## Dependence of the minimum direct gap of Ba4Zr3TiO12 (P4/mmm) on pressure

The pressure at which the minimum direct gap of Ba4Zr3TiO12 (P4/mmm) reaches 3.19 eV, within 0.01 eV, is sought by calculations with HSE03 in VASP 6.6.1. The calculations were performed on structures relaxed in advance with r2SCAN. No settings other than 0, 2, 4, 6 and 8 GPa can be used for runs.

The initial calculation is performed at 0 GPa and yields 3.12 eV. 2 GPa was chosen next and gave 3.14 eV. It was selected because the first run, made at an extreme setting, gave a value that was too low, which leaves only the settings on one side. Since the target was approached but not reached, the next run is made further on, at 4 GPa, giving 3.17 eV. By linear estimate, the target should be reached at about 5.3 GPa. The next run is therefore made at 6 GPa, which gives 3.19 eV. This lies within the tolerance of the target, and the search is stopped here.

All runs described above are listed below in the order in which they were made.

```
pressure (GPa)  minimum direct gap (eV)
0                                  3.12
2                                  3.14
4                                  3.17
6                                  3.19
```